The question is which pressure brings the density of Ge4TeSe3 (R3m) to 6.7 g/cm³ within 0.1 g/cm³. It is answered by runs with PBEsol in GPAW 26.7.0. The available settings are limited to 0, 2, 4 and 8 GPa.

At 2 GPa, the first calculation gives 6.1 g/cm³. So far the value is too low. It is known that pressure raises the density. This points to 4 GPa as the next setting. The result is 6.3 g/cm³. A straight line through the last two runs reaches the target near 8.0 GPa. The nearest available setting is 8 GPa, which gives 6.7 g/cm³. This matches the target of 6.7 g/cm³ within the tolerance. The search stops here.

The table lists each run described above, in order.

\begin{tabular}{lr}
\hline
pressure (GPa) & density (g/cm³) \\
\hline
2 & 6.1 \\
4 & 6.3 \\
8 & 6.7 \\
\hline
\end{tabular}